Using UPET with PET-OMat-S+D3(BJ), we search for the biaxial strain in the (0001) plane at which the volume per atom of TiSiC2 (R3m) equals 11.369 Å³, allowing 0.030 Å³. Runs can be performed at -1.5, -0.75, 0, +0.75 and +1.5 %, but not at any intermediate setting.

At 0 %, the first result is 11.640 Å³. The value we have is too high, and stretching a crystal usually gives it more volume. This places the next run at -1.5 %, which returns 11.366 Å³. This matches the target of 11.369 Å³ within the tolerance, so the search ends.